The task: among 11 crystals of space group P4/mmm that contain palladium, find one with a maximum atomic spin moment of 0.820 μB, within 0.040 μB. Each candidate takes a PBEsol calculation in FLEUR MaX-R8.1, run one after another. The structures themselves were relaxed with PBE, not with the method used for the values. Each candidate's density of states near the Fermi level is known from earlier calculations and is shown below.

```
candidate,DOS within 0.2 eV of the Fermi level (states/eV per atom)
NiPd,1.70
Fe2CoPd,0.71
Fe2Co2NiPd,0.92
Fe2PdRh,1.08
FeAuPd6,1.00
FePd,0.70
Mn2ZnPd,0.63
Fe2PdPt,0.66
Fe5Co4Pd,0.70
MnFePd6,0.76
Fe2PdIr,1.13
```

For crystals of space group P4/mmm that contain palladium, earlier results suggest that the maximum atomic spin moment is mostly smaller when the density of states near the Fermi level is higher. We let this guide the search. We start with Fe5Co4Pd. Its maximum atomic spin moment comes out as 2.908 μB. To come down, we choose NiPd, whose density of states near the Fermi level is higher, at 1.70 states/eV per atom. Its result is 0.804 μB. So this is the crystal we wanted, found after two runs.